Using VASP 6.6.1 at the LDA level, we searched for the pressure giving ZnGeN2 (P-6m2) a Fermi velocity of 3.939 ×10⁵ m/s, within 0.030 ×10⁵ m/s. We can carry out calculations at 0, 4, 8 and 12 GPa, and at no other settings.

The first run, at 8 GPa, gives 4.098 ×10⁵ m/s.

The value is above the target. With only one point the direction is unclear, so a second run at 0 GPa was made, giving 3.598 ×10⁵ m/s.

From the last two runs, a linear estimate gives roughly 5.5 GPa. The run at 4 GPa, the closest available, yields 3.938 ×10⁵ m/s.

That is within the tolerance of the target, so the search stops here.